Take Ti (fcc). We change its thickness of a film with (111) faces until the density of states near the Fermi level is 2.01 states/eV per atom, within 0.01 states/eV per atom. The calculations are PBE, done in Quantum ESPRESSO. The catch is that runs exist for 4.7, 9.5, 14.2 and 19 Å and for nothing in between.

At 4.7 Å, the first run gives 2.11 states/eV per atom. With the extreme setting yielding an excessive value in the first run, the remaining candidates all lie on a single side. The subsequent calculation at 9.5 Å returns 2.01 states/eV per atom. That is close enough to the target. The search took two runs.